### Search over biaxial strain in the (100) plane for a given in-plane stress of TiPtSi (Pnma)

The aim of this series of runs is to find the biaxial strain in the (100) plane at which the in-plane stress of TiPtSi (Pnma) reaches 5.822 GPa, within 0.700 GPa. Each run is a PBE calculation in VASP. Runs can be carried out at -2.4, -1.2, +1.2 and +2.4 % and at no other settings.

The first run, at -1.2 %, gives -4.223 GPa. The value so far was too low, and since more stretching needs more tensile stress, the search moved to +2.4 %, which gave 7.258 GPa. The results at -1.2 % and +2.4 % bracket the target. The next calculation is therefore done at +1.2 %, in between, and yields 3.780 GPa. Although the target of 5.822 GPa lies between the results of +1.2 % and +2.4 %, which are neighbours among the available settings, neither result is within the tolerance, so no setting was found. Of the two, +2.4 % is closer, at 7.258 GPa, and a straight line through both results reaches the target near +1.9 %.